# Search over thickness of a film with (010) faces for a wanted mean nearest-neighbour distance of WMoSi4 (Cmmm)

Calculations with PET-OMat-S in UPET were used to find the thickness of a film with (010) faces at which WMoSi4 (Cmmm) has a mean nearest-neighbour distance of 2.574 Å, within 0.003 Å. No runs can be made at settings other than 3.9, 7.8, 11.7 and 15.7 Å.

A value of 2.546 Å was obtained from the first run, at 7.8 Å. Too low a value was obtained, and one run does not show which way to go. A second run at 11.7 Å gave 2.561 Å. This moved toward the target but not far enough, and the next run was made further on, at 15.7 Å. It gave 2.574 Å. This agrees with the target of 2.574 Å within the tolerance. In total, three runs were made.